At what strain along [11-20] under uniaxial stress does the volume per atom of ZnCd2HgS4 (P3m1) come to 23.466 Å³ (within 0.010 Å³)? To find out, we ran PBEsol calculations in VASP. Runs can only be done at the following settings: -3, -2, -1 and 0 %.

The first run, at 0 %, gives 23.541 Å³.

We know that stretching a crystal usually gives it more volume. With the current value too high, that points toward −1 %, which comes out at 23.466 Å³.

This is close enough to the target of 23.466 Å³, which ends the search after two runs.